The search covers 15 crystals of space group P-6m2, looking for a shear modulus of 105 GPa give or take 9 GPa. Each candidate is calculated in turn, with PET-OMat-S in UPET.

From earlier calculations, the candidates have the following values of mean nearest-neighbour distance.

| candidate | mean nearest-neighbour distance (Å) |
|---|---|
| Cr4GaTlC2 | 2.19 |
| CrMoB4 | 1.90 |
| TaV2N3 | 2.11 |
| Li6SeC | 2.18 |
| Al7Ni | 2.69 |
| Ni3Ge2 | 2.37 |
| Ni2HgPb | 2.67 |
| Co2NiIr | 2.50 |
| V3Mn3Sn2 | 2.53 |
| Mn2Fe9Co | 2.41 |
| Cd2Ni6HgPb3 | 2.66 |
| RbTl6Au4 | 3.05 |
| TiMoSi2 | 2.57 |
| GaAg6Sn | 2.95 |
| Al2NiAgSn2 | 2.66 |

Earlier results for crystals of space group P-6m2 show that those with a larger mean nearest-neighbour distance mostly have a lower shear modulus. This guides the choice here, though the rule is drawn from crystals of space group P-6m2 only.

CrMoB4 is calculated first and gives 222 GPa.

Since the value is too high, Mn2Fe9Co is chosen for its larger mean nearest-neighbour distance of 2.41 Å. Its result is 128 GPa.

A straight line through the two latest results meets the target at a mean nearest-neighbour distance of about 2.53 Å. V3Mn3Sn2 (2.53 Å) is the nearest still untried, and it gives 53 GPa.

Joining the last two points with a straight line gives a mean nearest-neighbour distance near 2.45 Å. Co2NiIr, with 2.50 Å, is nearest among the rest and gives 104 GPa.

This crystal is the one sought. The search is complete after four runs.